**Crystals that contain nickel: selection by longitudinal speed of sound**

The task is to find which of 9 crystals that contain nickel has a longitudinal speed of sound of 4.95 km/s, within 0.06 km/s. Single-candidate runs with PET-OMat-S in UPET are used.

For each candidate, the mean nearest-neighbour distance from earlier calculations is as follows.

```
candidate	structure	mean nearest-neighbour distance (Å)
In2Ni3Pd3Sb2	Pmm2	2.614
MnFeNi2	P4/mmm	2.513
Co3Ni4Pt	P2/m	2.463
LaNiAg	P-62m	2.823
CoNi6Pt	Fm-3m	2.534
Mn2Ni5Pd	Pmmm	2.523
Ni2W3	Immm	2.623
FeNi2	P2/m	2.476
NiCuIr	P3m1	2.540
```

Earlier results for crystals that contain nickel show that those with a larger mean nearest-neighbour distance mostly have a lower longitudinal speed of sound. This guides the choice of candidates.

Run 1: CoNi6Pt, longitudinal speed of sound 5.45 km/s.

Too high. Moving to a larger mean nearest-neighbour distance, Ni2W3 (2.623 Å) is calculated next and gives 4.65 km/s.

From the last two results, a linear estimate places the target at a mean nearest-neighbour distance of about 2.590 Å. The candidate nearest to this is In2Ni3Pd3Sb2, with a mean nearest-neighbour distance of 2.614 Å. It gives 4.10 km/s.

The rule fails for In2Ni3Pd3Sb2, whose result is further from the target. The mean nearest-neighbour distance is not all that counts. Since the result falls short of the target, the search turns to NiCuIr, whose mean nearest-neighbour distance is smaller, at 2.540 Å. Its result is 4.98 km/s.

This crystal satisfies the tolerance for the target value 4.95 km/s, which ends the search after four runs.